Search among 11 films with (001) faces that contain oxygen for an electron affinity of 1.1 eV, tolerance 0.2 eV. Each candidate run separately with WC in SIESTA. Known from earlier runs: the mean nearest-neighbour distance of each candidate. See the table.

```json
[
  {"candidate": "Ba2SnO4(001)", "crystal structure": "I4/mmm", "film": "20.2 Å", "mean nearest-neighbour distance (Å)": 2.253},
  {"candidate": "CO2(001)", "crystal structure": "P4_12_12", "film": "12.7 Å", "mean nearest-neighbour distance (Å)": 1.355},
  {"candidate": "Mg3Ge2O5(001)", "crystal structure": "–", "film": "10 Å, Ge at the surface", "mean nearest-neighbour distance (Å)": 2.076},
  {"candidate": "HfTiSeO3(001)", "crystal structure": "–", "film": "7 Å, Se at the surface", "mean nearest-neighbour distance (Å)": 2.038},
  {"candidate": "BaO(001)", "crystal structure": "rock salt", "film": "11.0 Å", "mean nearest-neighbour distance (Å)": 2.564},
  {"candidate": "LiAlO2(001)", "crystal structure": "P4_12_12", "film": "6.3 Å", "mean nearest-neighbour distance (Å)": 1.757},
  {"candidate": "La4Y2O9(001)", "crystal structure": "C2/m", "film": "8.8 Å", "mean nearest-neighbour distance (Å)": 2.290},
  {"candidate": "CrO2(001)", "crystal structure": "P4_2/mnm", "film": "5.8 Å", "mean nearest-neighbour distance (Å)": 1.756},
  {"candidate": "WPbO4(001)", "crystal structure": "I4_1/a", "film": "11.9 Å", "mean nearest-neighbour distance (Å)": 1.923},
  {"candidate": "MgO(001)", "crystal structure": "–", "film": "10 Å, Mg at the surface", "mean nearest-neighbour distance (Å)": 2.108},
  {"candidate": "HfTiO4(001)", "crystal structure": "–", "film": "7 Å, O at the surface", "mean nearest-neighbour distance (Å)": 1.915}
]
```

For films with (001) faces that contain oxygen, a larger mean nearest-neighbour distance mostly goes with a smaller electron affinity. That is from earlier results. We use it to pick the next candidate.

WPbO4(001) first. Result: 4.1 eV.

Too high. Next comes BaO(001), whose mean nearest-neighbour distance is larger at 2.564 Å. Its result is 0.3 eV.

Linear estimate: mean nearest-neighbour distance near 2.429 Å. Nearest remaining candidate is La4Y2O9(001), at 2.290 Å. Got 0.8 eV.

Linear estimate for mean nearest-neighbour distance: 2.126 Å. MgO(001) is closest among those left, with 2.108 Å. Value 1.1 eV.

So this crystal meets the target of 1.1 eV. Search finished after four runs.